A target change in volume per atom among tantalum-doped crystals

Aim: among 15 tantalum-doped crystals, find one with a change in volume per atom of -1.1 %, within 0.1 %. Candidates are calculated one by one with PBEsol in VASP 6.6.1. From earlier calculations, the candidates have the following distances to the site's neighbours:

| candidate | crystal structure | defect | mean distance to neighbours (Å) |
|---|---|---|---|
| TiSiC2 | P3m1 | Ta-doped, cell of 48 atoms | 2.0260 |
| ZrGa3 | I4/mmm | Ta-doped, cell of 36 atoms | 2.8586 |
| Ti5Ge3 | P6_3/mcm | Ta-doped, cell of 32 atoms | 2.6618 |
| Hf2CN | C2/m | Ta-doped, cell of 32 atoms | 2.2463 |
| HfSiC2 | R3m | Ta-doped, cell of 28 atoms | 2.0424 |
| NaLiCrO4 | Cmcm | Ta-doped, cell of 28 atoms | 1.8561 |
| ZrAlWC | P-6m2 | Ta-doped, cell of 32 atoms | 2.1655 |
| Ba2TiNbO6 | P4/mmm | Ta-doped, cell of 40 atoms | 2.0100 |
| NbCo3 | Cu3Au type | Ta-doped, cell of 32 atoms | 2.5358 |
| VCoSi | I-4m2 | Ta-doped, −1% biaxial strain in the (001) plane, cell of 24 atoms | 2.3691 |
| MoSiGe | I4mm | Ta-doped, cell of 27 atoms | 2.6757 |
| MgMoO4 | P2/c | Ta-doped, cell of 24 atoms | 1.9234 |
| ZrNbO4 | P-4m2 | Ta-doped, cell of 24 atoms | 1.9329 |
| ReW2O9 | Cmmm | Ta-doped, cell of 24 atoms | 1.9607 |
| ZrZn2 | cubic Laves | Ta-doped, cell of 24 atoms | 3.0109 |

Among tantalum-doped crystals, those whose distance to the site's neighbours is larger have mostly shown a smaller change in volume per atom in earlier results. The search uses this as a guide.

1. Starting with Ta-doped VCoSi, the calculated change in volume per atom is 1.0 %.
2. The result is too high. Next comes Ta-doped ZrZn2, whose distance to the site's neighbours is larger (3.0109 Å). It gives -1.4 %.
3. Linear estimate: a distance to the site's neighbours of about 2.9307 Å. Nearest remaining candidate Ta-doped ZrGa3 (2.8586 Å), result -1.1 %.

The result meets the target of -1.1 %, which ends the search with this crystal.